Calculations with r2SCAN+D3(BJ)-ATM in the unnamed plane-wave code are used to find out at which share of Sb replaced by Ge the maximum gap near the Fermi level of Al2GaInSb4 (P-4m2) equals 0.67 eV, within 0.01 eV. Before these calculations, the structures were relaxed with a different method, PBE. Only the following settings are available for runs: 0, 3.12, 6.25 and 12.5 %.

We begin at 6.25 % and obtain 0.64 eV. We are below the target and do not yet know in which direction the value rises, so a second run is made at 12.5 %. It yields 0.52 eV.

Since the value moved the wrong way, the next setting is 3.12 %, on the other side. The result is 0.67 eV. Since this is within the tolerance, the search is finished after three runs.

The runs discussed so far are summarised below, in the sequence in which they were performed.

| share replaced (%) | max. gap near the Fermi level (eV) |
|---|---|
| 6.25 | 0.64 |
| 12.5 | 0.52 |
| 3.12 | 0.67 |